Which of these 10 crystals of three elements has a band gap of 0.404 eV, within 0.080 eV? To find out, we calculate the band gap candidate by candidate, with LDA in GPAW. We take the crystal structures as relaxed earlier with PBEsol. The following table shows the mean atomic mass for all candidates, taken as known.

```
candidate,structure,mean atomic mass (u)
CeCoRu,Imma,100.0
PbZrO3,I4/mcm,69.3
NbNiSi2,Pmmm,51.9
Hf2NiIr,P4/mmm,152.0
TiTeO4,Cmmm,39.9
KPbBr3,cubic perovskite,97.2
K5Sr2Sb3,I4/mmm,73.6
Bi2SeO2,I4/mmm,105.8
BaPbO3,P6_3/mmc,78.5
LiGaO2,R-3m,27.2
```

To choose among the candidates, we use a trend seen in earlier results for crystals of three elements: those with a higher mean atomic mass mostly show a smaller band gap.

For Hf2NiIr, the first crystal we calculate, the band gap is 0.000 eV. Since the value is too low, the next candidate should have a lower mean atomic mass. We take Bi2SeO2, with 105.8 u, which gives 0.409 eV. That matches the target of 0.404 eV, so this is the crystal we wanted, and the search is complete after two runs.